For TaNbCo4 (P-6m2), the maximum atomic spin moment should come to 0.561 μB, within 0.030 μB, and the task is to find the biaxial strain in the (0001) plane that does this. Calculations are made with PBE in GPAW. For reference, the settings that can be run are -0.8, 0, +0.8 and +1.6 %. Values in between cannot be computed directly.

First run: at 0 %, the value is 0.809 μB. Too high so far. Since a single run gives no direction, a second one follows at +1.6 %, with 1.079 μB.

The straight line through the two latest points crosses the target at roughly -1.47 %. At -0.8 %, the nearest setting, the value is 0.550 μB. This meets the target of 0.561 μB within the tolerance, which ends the search.